## Finding the pressure that gives Mo (bcc) a chosen lattice parameter a

We want to find the pressure at which Mo (bcc) has a lattice parameter a of 3.1513 Å, give or take 0.0020 Å. To find it, we run spline MEAM calculations in LAMMPS. The available settings are limited to 0, 2, 4, 6 and 8 GPa.

We start at 0 GPa and get 3.1674 Å. Our current value is too high, and pressure usually shortens the lattice parameters. The search therefore moves to 2 GPa, which gives 3.1587 Å. A straight line through the last two runs reaches the target at about 3.7 GPa. The nearest setting available is 4 GPa, which gives 3.1506 Å. That is within the tolerance, so the search ends here.